## Searching among crystals that contain indium for a chosen Young's modulus

We look for a crystal with a Young's modulus of 67.4 GPa, within 7.0 GPa, among 10 crystals that contain indium. Each candidate is calculated separately with PBE, using VASP 6.6.1. The mean nearest-neighbour distance of each candidate is already known from earlier calculations and is listed in the table below.

| candidate | structure | mean nearest-neighbour distance (Å) |
|---|---|---|
| Al2Ga3InP6 | P3m1 | 2.39 |
| InS | Pnnm | 2.54 |
| YInN2 | I4_1/amd | 2.33 |
| Al3InSbAs3 | R3m | 2.55 |
| MgZnIn4O8 | F-43m | 2.10 |
| In5Sb3As2 | I-4m2 | 2.77 |
| GaIn3N4 | Pm-3m | 2.31 |
| GaInP2 | P-4m2 | 2.45 |
| AlInSe3 | P6_3/mmc | 2.59 |
| AlInP2 | R3m | 2.43 |

The search is guided by a trend seen in earlier results for crystals that contain indium, where a larger mean nearest-neighbour distance mostly comes with a lower Young's modulus.

We begin with Al2Ga3InP6, for which the calculation gives 112.7 GPa.

The value is above the target. The next candidate therefore has a larger mean nearest-neighbour distance: InS, at 2.54 Å, gives 34.6 GPa.

A straight line through the last two results puts the target at a mean nearest-neighbour distance of about 2.48 Å. Of the candidates left, GaInP2 (2.45 Å) comes nearest, and it gave 98.0 GPa.

No untried candidate has a mean nearest-neighbour distance between 2.45 Å and 2.54 Å, which is the range that the results and the search rule point to. The nearest value found was 98.0 GPa, for GaInP2. For this reason the search is closed without a match.